Which pressure gives CaS (rock salt) a lattice parameter a of 5.668 Å? The tolerance is 0.002 Å. Runs with PBE in VASP settle this. Only the settings 0, 0.5, 1 and 1.5 GPa are available for runs.

The first run, at 0.5 GPa, gives 5.700 Å. The result up to now is too high. The relevant fact is that pressure usually shortens the lattice parameters. This points toward 1 GPa. At 1 GPa the value is 5.684 Å.

A linear estimate from the last two runs puts the target near 1.50 GPa. The run is made at 1.5 GPa, the closest setting. The result is 5.669 Å. This is close enough to the target. No further runs are needed.